### Searching crystals that contain zinc for a given mean nearest-neighbour distance

Target: a mean nearest-neighbour distance of 2.52 Å, within 0.02 Å. Candidates: 12 crystals that contain zinc. Each is calculated in turn with MACE-MPA-0 in MACE.

Each candidate's mean atomic mass, known beforehand, is given below.

| candidate | mean atomic mass (u) |
|---|---|
| ZnGeN2 (R3m) | 41.5 |
| Ca2Zn3O5 (Immm) | 35.6 |
| Zn2Hg2PbS5 (Imm2) | 89.9 |
| ZnCd3SeS3 (Amm2) | 72.2 |
| Mg7ZnSe8 (Cmmm) | 54.2 |
| Zn7CdO8 (P3m1) | 43.6 |
| ZnSn2S3 (P3m1) | 66.5 |
| MgZn2P2 (P-3m1) | 43.4 |
| Zn2SeS (P-6m2) | 60.4 |
| MgZnCd2O4 (P-4m2) | 47.3 |
| CaZn3O4 (Amm2) | 37.5 |
| Mg5ZnO6 (Cmmm) | 23.6 |

For crystals that contain zinc, earlier results link a higher mean atomic mass to a larger mean nearest-neighbour distance in most cases, which helps pick the next candidate. The first candidate is Zn2SeS, with a mean nearest-neighbour distance of 2.60 Å. Since the value is too high, Mg7ZnSe8 is tried next for its lower mean atomic mass of 54.2 u. It gives 2.73 Å. Mg7ZnSe8 breaks the rule of thumb by moving away from the target. The mean atomic mass is not the only factor. The search continues from here. Since the value is too high, MgZn2P2 is tried next for its lower mean atomic mass of 43.4 u. It gives 2.51 Å. This is the crystal that was looked for, so the search ends.